# Search over strain along [100] under uniaxial stress for a chosen volume per atom in Ti3Co2Mo (Fmm2)

Search over the strain along [100] under uniaxial stress for Ti3Co2Mo (Fmm2), target volume per atom 14.511 Å³, tolerance 0.006 Å³. Method SevenNet-0, program SevenNet. Available settings for the runs: 0, +1, +2 and +3 %. No other values can be run.

First run at +3 %: 14.565 Å³. The value is too high. Stretching a crystal usually gives it more volume, so the search moves to +1 %, which gives 14.500 Å³.

The target lies between the results at +1 % and +3 %. Next run at +2 %, between them: 14.532 Å³. The target 14.511 Å³ falls between the results of the neighbouring settings +1 % and +2 %. Neither is within tolerance. Best available: +1 %, 14.500 Å³. By linear interpolation the target would be reached near +1.3 %.